This search looks for the share of In replaced by Sc at which the effective electron mass of In2O3 (Pbcn) equals 1.439 mₑ within 0.060 mₑ. Each run is an r2SCAN calculation in VASP. The workflow only runs at a fixed set of settings, so I can choose among 0, 25, 50, 75 and 100 % and no other values.

The first run, at 50 %, gives 0.383 mₑ. Too low so far. I need a second point to see the direction, and the run at 100 % gives 1.419 mₑ. This result is close enough to the target of 1.439 mₑ, and I end the search after two runs.